At which biaxial strain in the (0001) plane does the volume per atom of Bi2Sb2Te5Se (R3m) come to 31.2 Å³, within 0.1 Å³? Runs with PBE+D3(BJ) in VASP 6.6.1 were made to find out. Runs were possible only at the following settings: -2.25, -1.5, -0.75 and 0 %.

A first run at 0 % gave 31.6 Å³. The next setting, −1.5 %, was chosen on the side indicated by the fact that stretching a crystal usually gives it more volume, as the value so far was too high. It gave 31.1 Å³.

This was close enough to 31.2 Å³, and the search was closed after two runs. Interpolated between the runs, exactly 31.2 Å³ would have been reached at about −1.200 %.